12 crystals of the CdI2 type are candidates. Target volume per atom: 42.52 Å³, within 0.80 Å³. Each is calculated in turn with rev-vdW-DF2 in Quantum ESPRESSO 7.5.

Mean atomic mass, already known, for each candidate:

| candidate | mean atomic mass (u) |
|---|---|
| MoS2 | 53 |
| RuSe2 | 86 |
| SnS2 | 61 |
| MoTe2 | 117 |
| RuS2 | 55 |
| MoSe2 | 85 |
| PbI2 | 154 |
| GeI2 | 109 |
| SiSe2 | 62 |
| SiS2 | 31 |
| PtSe2 | 118 |
| PdO2 | 46 |

In earlier results for crystals of the CdI2 type, the volume per atom is mostly larger when the mean atomic mass is higher. This is used to pick candidates. MoSe2 first: 20.40 Å³. The value lies below the target, and a candidate with a higher mean atomic mass is taken: PbI2 (154 u), which gives 42.71 Å³. This crystal meets the target of 42.52 Å³ within tolerance. Search ends.